A numerical search through crystals that contain selenium for a wanted band gap

Which of 11 crystals that contain selenium has a band gap of 1.3 eV, within 0.1 eV? I calculate the band gap candidate by candidate with LDA in Quantum ESPRESSO.

From earlier calculations I already have the formation energy for every candidate:

```
candidate   structure  formation energy (eV/atom)
Na2SeO4          Fddd                       -1.60
In2Pd8Se       P4/mmm                       -0.43
Zr2HfSe6         Immm                       -1.05
Ca4Se3O         Pm-3m                       -2.15
TaNbV2Se8        C2/m                       -0.66
GeBiSbSe4         R3m                       -0.08
MgZn5Se6         P3m1                       -0.74
Sb2Se3           R-3m                       -0.25
Zn5CdSe3S3         Cm                       -0.72
MgZnSe2           R3m                       -0.93
MgCdSe2           R3m                       -0.88
```

Guide for the search: among crystals that contain selenium, earlier results show that a higher formation energy mostly comes with a smaller band gap.

The first candidate is Sb2Se3, which gives 0.0 eV.

Too low. The next candidate has a lower formation energy: MgZnSe2 (-0.93 eV/atom). The result is 1.6 eV.

The linear estimate points to a formation energy of about -0.80 eV/atom. I take MgZn5Se6, whose formation energy of -0.74 eV/atom is nearest among the remaining ones, and get 1.3 eV.

With this crystal the target is met, and I end the search after three runs.